This section reports on a search for the share of Se replaced by Te at which Ga2SeS (single layer) attains a band gap of 2.445 eV, with a tolerance of 0.060 eV. All runs use r2SCAN in VASP. The runs are restricted to 0, 25, 50, 75 and 100 %, and no other settings are available.

The initial run was made at 100 % and produced 1.351 eV.

The starting setting was the most extreme one available. Its value fell short of the target. Settings on the far side do not exist, so the search moved the other way. With 75 %, the value is 1.616 eV.

The direction of the last step was correct, but its size was not sufficient. Proceeding further to 50 % gave 1.838 eV.

The last step went in the right direction but not far enough, so the next run was made further on, at 0 %. It gave 2.648 eV.

The target is bracketed by the runs at 0 % and 50 %. An intermediate setting, 25 %, gives 2.417 eV.

The tolerance is met, and the search is accordingly closed.